This section seeks the biaxial strain in the (0001) plane at which HfZnCdGeO6 (R3) attains a band gap of 2.19 eV, to within 0.01 eV, using PBEsol as implemented in Quantum ESPRESSO. The crystal structures used in these calculations had previously been relaxed with PBE. Calculations are available only at 0, +0.75, +1.5 and +2.25 %, so the answer can be given only in terms of these settings.

The first run, at +2.25 %, gives 2.04 eV. With the first run at one end of the range producing a value that was too low, only settings lying on one side were left to examine. Of these, +0.75 % came next, and the result was 2.19 eV. This lies within the tolerance of the target, and the search therefore ends here.